# Finding a band gap match among crystals that contain oxygen

Target: band gap of 1.7 eV, tolerance 0.2 eV, among 10 crystals that contain oxygen. Band gap is computed per candidate, using vdW-DF2 in VASP. For each candidate, mean nearest-neighbour distance is already known from earlier calculations:

\begin{tabular}{lr}
\hline
candidate & mean nearest-neighbour distance (Å) \\
\hline
LiAlO2 (R3m) & 1.80 \\
CO2 (Pa-3) & 1.18 \\
Al2O3 (Cmc2\_1) & 1.75 \\
Cs2Rb2Br2O (I4/mmm) & 3.02 \\
NaTi2O4 (Imm2) & 1.98 \\
Sr2ScNbO6 (Fm-3m) & 2.21 \\
Rb2Li2Br2O (I4/mmm) & 2.68 \\
SeCO (R3m) & 1.36 \\
NaTi2O4 (spinel) & 2.07 \\
BaW2O6 (P-31m) & 2.10 \\
\hline
\end{tabular}

Earlier results for crystals that contain oxygen show that a larger mean nearest-neighbour distance mostly comes with a smaller band gap. This guides the choice of candidate. Cs2Rb2Br2O is run first and gives 0.0 eV. Result too low. Next candidate Rb2Li2Br2O, mean nearest-neighbour distance 2.68 Å, smaller than before. Result 1.7 eV. This crystal meets the target within tolerance. The search stops here.